A search among boron-doped crystals for a chosen maximum gap near the Fermi level

I sought, among 11 boron-doped crystals, a crystal with a maximum gap near the Fermi level of 3.49 eV within 0.10 eV. The maximum gap near the Fermi level was computed with PBEsol in VASP 6.6.1, one candidate at a time. For each candidate I already have the distance to the site's neighbours from previous calculations, which the following table lists.

| candidate | crystal structure | defect | mean distance to neighbours (Å) |
|---|---|---|---|
| Si9Ge | I-4 | B-doped, cell of 30 atoms | 2.053 |
| Si4GeSnN8 | P1 | B-doped, cell of 28 atoms | 1.658 |
| Si3Ge3N8 | Cc | B-doped, cell of 28 atoms | 1.606 |
| Si3Sn2C5 | R3m | B-doped, cell of 30 atoms | 1.805 |
| Hf2Si3C5 | P3m1 | B-doped, cell of 30 atoms | 2.040 |
| SiSn5C6 | P31m | B-doped, cell of 36 atoms | 2.175 |
| SnC3O8 | C2 | B-doped, cell of 24 atoms | 1.470 |
| GeBiSbTe4 | – | B-doped, sheet, cell of 28 atoms | 2.193 |
| SiO2 | P3_121 | B-doped, cell of 27 atoms | 1.465 |
| Si3SnO8 | Cmmm | B-doped, cell of 24 atoms | 1.815 |
| Mg2TiSiO6 | R3 | B-doped, cell of 40 atoms | 2.133 |

Among boron-doped crystals, a larger distance to the site's neighbours has mostly gone together with a smaller maximum gap near the Fermi level in earlier results, and I let this guide my choice.

For B-doped Hf2Si3C5, the first candidate, I obtain 0.83 eV.

As the value is too low, I went on to B-doped Si3Ge3N8, whose distance to the site's neighbours of 1.606 Å is smaller. The calculation gives 3.58 eV.

I stop here, since this crystal meets the target of 3.49 eV.